Which of 11 films that contain cadmium has a band gap of 1.1 eV, within 0.1 eV? To find out, I calculated the band gap with PBEsol in the unnamed plane-wave code for one candidate after another.

From earlier calculations I already have the mean nearest-neighbour distance of every candidate. They are listed here:

| candidate | crystal structure | film | mean nearest-neighbour distance (Å) |
|---|---|---|---|
| CsCd4As3(11-20) | R-3m | 4.5 Å | 2.7200 |
| CdSiN2(010) | Pna2_1 | 6.7 Å | 1.8157 |
| HfCdO3(11-20) | R3c | 11.0 Å | 2.0476 |
| Cd4Se3S(010) | Cm | 6.4 Å | 2.5387 |
| ZnCdSe2(11-20) | P3m1 | 8.2 Å | 2.4491 |
| CdF2(110) | fluorite | 9.5 Å | 2.2870 |
| Ba2CdAs2(100) | Cmc2_1 | 9.1 Å | 2.8509 |
| Cd3SeS2(100) | Imm2 | 8.4 Å | 2.4900 |
| Nb5Cd9Pb6(111) | – | 12 Å, Pb at the surface | 2.9533 |
| ThCd3(0001) | P6_3/mmc | 9.8 Å | 3.0310 |
| CdSiP2(110) | I-42d | 10.0 Å | 2.2960 |

For films that contain cadmium, the earlier data suggest a pattern: the mean nearest-neighbour distance and the band gap mostly move in opposite directions. So when I needed a smaller band gap, I looked at candidates with a larger mean nearest-neighbour distance.

I started with ZnCdSe2(11-20), whose band gap came out as 1.8 eV.

The result was above the target, so the next run was CsCd4As3(11-20), with its larger mean nearest-neighbour distance of 2.7200 Å. It gave 1.1 eV.

This crystal is the one I was looking for, so the search ends here.